Here, PET-OMat-S+D3(BJ) calculations in UPET 0.3.1 locate the share of In replaced by Al that gives Sc3InN4 (R-3m) a volume per atom of 11.267 Å³ to within 0.060 Å³. Runs are possible at 0, 33.3, 66.7 and 100 % only.

At 0 %, the first calculation gives 11.592 Å³. The first result, from a setting at the end of the range, lies above the target. The remaining settings all lie on one side, and the search picks 66.7 % from them. This run returns 10.854 Å³.

A linear estimate from the last two runs puts the target near 29 %. The run at 33.3 %, the closest setting available, gives 11.231 Å³. With this result inside the tolerance, the search concludes after three runs.